### AlAu2 (I4/mmm): adjusting the pressure to obtain a set mean nearest-neighbour distance

Using PBEsol in the unnamed code, we searched for the pressure at which the mean nearest-neighbour distance of AlAu2 (I4/mmm) came to 2.64 Å, within 0.01 Å. Runs were possible only at the settings 0, 4, 8, 12 and 16 GPa, so the calculations were limited to these values.

I started at 0 GPa, which gave 2.72 Å. At this point the value was too high. From physics, pressure usually brings the atoms closer together. Following this, 8 GPa was run next and gave 2.68 Å.

A straight line through the last two runs reached the target at about 16.0 GPa. The nearest available setting was 16 GPa, which gave 2.64 Å. This result was close enough to the target of 2.64 Å, and the search was stopped after three runs.